Controlling the volume per atom of AlGaO3 (R3c) with the biaxial strain in the (0001) plane

Runs with PBE in Quantum ESPRESSO 7.5 were used to locate the biaxial strain in the (0001) plane at which the volume per atom of AlGaO3 (R3c) equals 9.271 Å³ to within 0.020 Å³. The set of possible settings is fixed: -3, -2, -1 and 0 %.

A first calculation at 0 % returns 9.400 Å³. So far the value is too high. The next setting follows from the fact that stretching a crystal usually gives it more volume, which points to −2 %. Its result is 9.138 Å³. A linear estimate from the last two points puts the target near −1.0 %. The closest setting that can be run is −1 %, and it gives 9.268 Å³. The value is acceptably close to 9.271 Å³, so no further runs are needed.

The table below lists every run from the steps above in chronological order.

```
strain (%)  volume per atom (Å³)
0                          9.400
−2                         9.138
−1                         9.268
```